There are 9 crystals of space group I4/mmm that contain oxygen to choose from. The aim is a transverse speed of sound of 2.489 km/s, within 0.040 km/s. Candidates are calculated one after the other with MACE-MPA-0 in MACE.

We already have the volume per atom of each candidate from earlier calculations. The values are as follows.

| candidate | volume per atom (Å³) |
|---|---|
| Sr4Bi2O | 32.0 |
| Sr2WO4 | 14.8 |
| Ca3Ru2O7 | 12.6 |
| Ti2N2O | 14.5 |
| Ca2ZnCl2O2 | 16.7 |
| Ba3Sn2O7 | 16.0 |
| Ba2Ti2S5O | 21.0 |
| Ba3Ru2O7 | 14.9 |
| Ba3Au2O6 | 17.6 |

We use a rule from earlier results for crystals of space group I4/mmm that contain oxygen. In these crystals, the transverse speed of sound mostly falls as the volume per atom rises. So a larger volume per atom points to a lower transverse speed of sound. The search begins with Ti2N2O, which gives 3.461 km/s. The value lies above the target. So the next candidate should have a larger volume per atom. We take Ba2Ti2S5O, whose volume per atom is 21.0 Å³. The result is 3.157 km/s. The value is too high. We therefore choose a crystal with a larger volume per atom. That crystal is Sr4Bi2O, with 32.0 Å³. It gives 2.105 km/s. The closest result of the search was 2.105 km/s, found for Sr4Bi2O. By the guiding rule and the values obtained, the wanted volume per atom lies between 21.0 Å³ and 32.0 Å³. None of the untried candidates reaches that range. The search ends at this point.